# Looking through crystals that contain zinc for a wanted band gap

Candidates: 10 crystals that contain zinc. Wanted: a band gap of 1.583 eV, allowing 0.100 eV. Each is calculated in turn with BLYP in SIESTA.

Table of mean nearest-neighbour distances for the candidates, taken from earlier calculations:

| candidate | mean nearest-neighbour distance (Å) |
|---|---|
| Y2ZnPt (P4/mmm) | 3.0702 |
| Zn2SO (P-4m2) | 2.1607 |
| TiZn (CsCl type) | 2.7417 |
| ZnIn4CuO8 (F-43m) | 2.1375 |
| Ca2ZnPt (Amm2) | 2.8814 |
| BaZn (CsCl type) | 3.5193 |
| ZnIn4CdO8 (F-43m) | 2.1933 |
| ZnO (zinc blende) | 2.0239 |
| Mg2ZnO3 (P-3m1) | 2.1532 |
| ZnSO4 (Pnma) | 1.6077 |

Past results for crystals that contain zinc: where the mean nearest-neighbour distance is larger, the band gap is mostly smaller. Choosing candidates on that basis. Began with Zn2SO and got 0.625 eV. Since the last result is too low, tried ZnSO4 (a smaller mean nearest-neighbour distance, 1.6077 Å) and got 3.627 eV. Linear estimate from the last two results: target near a mean nearest-neighbour distance of 1.9842 Å. Closest remaining candidate is ZnO (2.0239 Å). Result: 0.888 eV. Search closed without a match. Going by the results so far and the rule used to guide the search, the crystal sought should have a mean nearest-neighbour distance between 1.6077 Å and 2.0239 Å, but none of the untried candidates falls in that range. Closest result: ZnO, at 0.888 eV.